We calculate the transverse speed of sound of 12 crystals of space group P-43m one by one with PBE in CP2K 2026.2 until one lands within 0.1 km/s of 3.2 km/s.

Earlier calculations give the mean nearest-neighbour distance of each candidate, as listed below.

```
candidate	mean nearest-neighbour distance (Å)
Li3NbS4	2.3813
Mg4SnN4	2.1151
SrLi3InTe4	2.8926
TaSi3Ge4	2.4661
Al3InP4	2.4163
SiGe7	2.4648
GaB3P4	2.0598
Cd4Te3S	2.7195
Si7Sn	2.4127
Si5Ge3	2.3967
Al4AsP3	2.4034
Si4Ge3C	2.1681
```

Among crystals of space group P-43m, those with a larger mean nearest-neighbour distance mostly have a lower transverse speed of sound, according to earlier results. We use this to choose the next candidate.

Starting with Cd4Te3S, we obtain 1.6 km/s. Too low. The next choice is Al3InP4, with a smaller mean nearest-neighbour distance of 2.4163 Å, and it returns 3.8 km/s. A straight line through the last two results puts the target at a mean nearest-neighbour distance of about 2.4990 Å. The closest remaining candidate is TaSi3Ge4, at 2.4661 Å, and it gives 2.3 km/s. Below target. Next comes SiGe7, with a smaller mean nearest-neighbour distance (2.4648 Å), and the result is 3.2 km/s. That value meets the target, which identifies this crystal and ends the search.